Thickness of a film with (110) faces required for a given surface energy of AlPd (P2_13)

Question: at which thickness of a film with (110) faces does the surface energy of AlPd (P2_13) reach 1.477 J/m², within 0.005 J/m²? Calculations with MACE-MPA-0 in MACE are used to answer it. The settings at which a run can be performed are 3.4, 6.9, 10.3 and 13.7 Å, and no intermediate values are available.

A first calculation at 10.3 Å gives 1.583 J/m².

This is above the target. One run does not show which direction lowers the value, so a second run is made at 3.4 Å. It gives 1.475 J/m².

This meets the target of 1.477 J/m²: at 3.4 Å the value is 1.475 J/m². The search took two runs.